The aim is to find the biaxial strain in its plane at which BiIO (single layer) has a mean nearest-neighbour distance of 2.7038 Å (within 0.0020 Å), using rSCAN calculations carried out with GPAW. At 0, +0.75, +1.5 and +2.25 %, and at no other setting, runs could be performed.

Starting at 0 %, the calculation yields 2.6924 Å. Because stretching a crystal usually moves its atoms apart, a result that is too low points to +0.75 % as the next setting. That run gives 2.7004 Å.

Since the previous step helped but fell short, +2.25 % is tried next and gives 2.7167 Å. A run at +1.5 %, between +0.75 % and +2.25 %, whose results enclose the target, gives 2.7085 Å. Although 2.7038 Å falls between the results for the neighbouring settings +0.75 % and +1.5 %, neither comes within the tolerance. Of the two, +0.75 % is closer, giving 2.7004 Å. Interpolating linearly between them places the target at about +1.06 %.